Calculations with VASP at the PBE level are used to find the biaxial strain in the (001) plane at which MgZnAl4O8 (F-43m) has a volume per atom of 9.74 Å³ ± 0.01 Å³. Calculations are available only at 0, +0.75, +1.5 and +2.25 %.

A first calculation at +0.75 % gives 9.81 Å³. 0 % is chosen next. The value so far is too high, and stretching a crystal usually gives it more volume. The run with 0 % gives 9.74 Å³. This is within the tolerance, and the search ends.